The goal is a transverse strain of 0.292 % for Al3AsPN (Imm2), within 0.030 %, by adjusting the strain along [010] under uniaxial stress. The runs below were done with LAK in VASP. Of all the settings one might want, only -1, -0.5, +0.5 and +1 % can actually be computed.

I started at +0.5 %, which gives -0.139 %. So far the result is too low, and because a crystal that is stretched in one direction usually shrinks across it, the search moves to -0.5 %. That run gives 0.140 %. Drawing a straight line through the last two points puts the target near -1.04 %. I used -1 %, the closest available setting, and got 0.276 %. That falls within the tolerance around the target, which ends the search.